**Finding a suitable maximum atomic spin moment among crystals that contain neodymium**

We ask which of 11 crystals that contain neodymium has a maximum atomic spin moment of 3.462 μB, within 0.030 μB. The maximum atomic spin moment is calculated with r2SCAN in the unnamed plane-wave code, one candidate at a time. Earlier calculations give the mean nearest-neighbour distance of each candidate, as listed in the following table.

```
candidate           mean nearest-neighbour distance (Å)
NdSe (rock salt)                                   3.01
CaNdMg4 (F-43m)                                    3.27
NdB6 (Pm-3m)                                       1.85
NdGa3 (Cu3Au type)                                 3.06
NaNdO2 (I4_1/amd)                                  2.38
Nd3Tl (Cu3Au type)                                 3.52
NdTe (rock salt)                                   3.22
Nd2CuO4 (I4/mmm)                                   2.16
LaNdS2 (P4/mmm)                                    2.92
NdS (rock salt)                                    2.89
NdAgO2 (I4_1/amd)                                  2.38
```

Earlier results give a useful pointer here: among crystals that contain neodymium, those with a larger mean nearest-neighbour distance tend, in most cases, to have a larger maximum atomic spin moment as well. The search starts with CaNdMg4, whose maximum atomic spin moment is found to be 3.744 μB. As the value is too high, the next candidate should have a smaller mean nearest-neighbour distance. For NdS, with 2.89 Å, the calculation gives 3.313 μB. A linear estimate from the last two results suggests a mean nearest-neighbour distance near 3.02 Å. The closest remaining candidate is NdSe, with 3.01 Å, which yields 3.380 μB. The last two results, joined by a straight line, point to a mean nearest-neighbour distance of about 3.16 Å. We take NdTe, whose mean nearest-neighbour distance of 3.22 Å is closest, and obtain 3.456 μB. Since this result falls within the tolerance, this is the crystal that was sought, found after four runs.